Among 10 crystals that contain iron, one with a net spin moment per atom of 0.7 μB is wanted, to within 0.1 μB. The net spin moment per atom is obtained for each candidate in turn with PBEsol, using Quantum ESPRESSO. All crystal structures were relaxed beforehand with PBE. The following table lists the density of states near the Fermi level of the candidates, drawn from calculations carried out earlier.

```
candidate  structure  DOS within 0.2 eV of the Fermi level (states/eV per atom)
Fe4Ni         I4/mmm                                                      0.961
Fe2Co3Ag3       P4mm                                                      0.789
Fe2RuBiO6         R3                                                      0.532
MnFe2Pd3      P4/mmm                                                      0.732
VFeCoGe        F-43m                                                      0.532
Fe2NiPt         Cmmm                                                      0.652
MnFePt6       P4/mmm                                                      0.816
Fe3Co5          Pmm2                                                      0.871
LaFe2SbO6         R3                                                      0.409
MnFe2           Fmmm                                                      1.156
```

The choice is guided by earlier results for crystals that contain iron: within that group, those with a higher density of states near the Fermi level mostly show a larger net spin moment per atom. First, Fe3Co5 is calculated, giving a net spin moment per atom of 2.1 μB. Too high, so the search moves to a lower density of states near the Fermi level. LaFe2SbO6, at 0.409 states/eV per atom, yields 0.6 μB. This crystal matches the target within the tolerance and is the one sought.